## Screening crystals of space group C2 that contain sulfur for a chosen value of maximum zone-centre phonon frequency without LO shift

I want to find which of 8 crystals of space group C2 that contain sulfur has a maximum zone-centre phonon frequency without LO shift of 408 cm⁻¹, within 5 cm⁻¹. I calculate the maximum zone-centre phonon frequency without LO shift one candidate at a time with PBEsol in CP2K.

Below is the mean nearest-neighbour distance of each candidate, taken from earlier calculations.

```
candidate,mean nearest-neighbour distance (Å)
HfSnSe2S2,2.447
Li2ZnSiSe2S2,2.275
ZnCu2SiSe2S2,2.257
SiGeSe2S2,2.220
ZnAu2SiSe2S2,2.297
ZrHfSe2S2,2.431
ZnAg2SiSe2S2,2.307
HfTiSe2S2,2.329
```

For crystals of space group C2 that contain sulfur, earlier results suggest that the maximum zone-centre phonon frequency without LO shift is mostly lower when the mean nearest-neighbour distance is larger. I pick the next candidate with this in mind.

1. I start with ZnCu2SiSe2S2, which gives 466 cm⁻¹.
2. That is too high, so I take a crystal with a larger mean nearest-neighbour distance: ZnAg2SiSe2S2, with 2.307 Å. It gives 480 cm⁻¹.
3. ZnAg2SiSe2S2 did not behave as the rule of thumb predicts and moved the value away from the target. I conclude that the mean nearest-neighbour distance is not everything and continue. To bring the value down I go to a larger mean nearest-neighbour distance: ZrHfSe2S2 at 2.431 Å gives 374 cm⁻¹.
4. The value falls short, so the next candidate is HfTiSe2S2, with the smaller mean nearest-neighbour distance of 2.329 Å. I get 407 cm⁻¹.

That matches the target of 408 cm⁻¹, so the search ends here after four runs.